Searching crystals that contain magnesium for a wanted minimum direct gap

Our aim was to find a candidate among 13 crystals that contain magnesium with a minimum direct gap within 0.09 eV of 0.53 eV. The calculations were done one crystal at a time in VASP 6.6.1 with PBEsol.

The table below lists the volume per atom of each candidate, taken from earlier calculations.

```
candidate         volume per atom (Å³)
Mg2ZnSnO4 (I4mm)                 11.62
Mg4SnTe4Se (R3m)                 25.87
MgGeO3 (Cmcm)                     9.16
MgCd5TeSe5 (Cm)                  28.78
MgZn2BeS4 (R3m)                  18.73
MgSe2 (Pa-3)                     22.08
NaMgVO4 (Cmcm)                   11.88
MgIn2O4 (spinel)                 12.82
Mg2SO (P4/mmm)                   13.76
Mg2PBr (P-6m2)                   24.25
Mg3ZnS4 (Cmmm)                   16.99
Na2MgSnSe3S (Cm)                 28.59
Mg4Ta2O9 (P321)                  11.20
```

Previous results for crystals that contain magnesium suggest that the volume per atom and the minimum direct gap tend to move in opposite directions: a larger volume per atom mostly means a smaller minimum direct gap. We let this guide our choice.

1. First we calculated Mg4Ta2O9: 1.13 eV.
2. This is too high, so next we tried a crystal with a larger volume per atom: Mg3ZnS4, whose volume per atom is 16.99 Å³. It gives 1.40 eV.
3. The result for Mg3ZnS4 is further from the target than before, which the rule of thumb did not predict. The volume per atom is only part of the story, and the search goes on. Since the value exceeded the target, the next candidate had a larger volume per atom. This was Mg2PBr (24.25 Å³), which gave 0.78 eV.
4. A linear estimate based on the last two results gives a volume per atom of about 27.18 Å³. Of the remaining crystals, Mg4SnTe4Se is closest at 25.87 Å³, and its result is 1.10 eV.
5. Against our rule of thumb, Mg4SnTe4Se ends up further from the target. This shows that the volume per atom is not the only thing that counts, so we continued the search. We need a lower result, which points to a larger volume per atom. MgCd5TeSe5, with 28.78 Å³, gives 0.56 eV.

This crystal fits the target of 0.53 eV, and the search ends after five runs.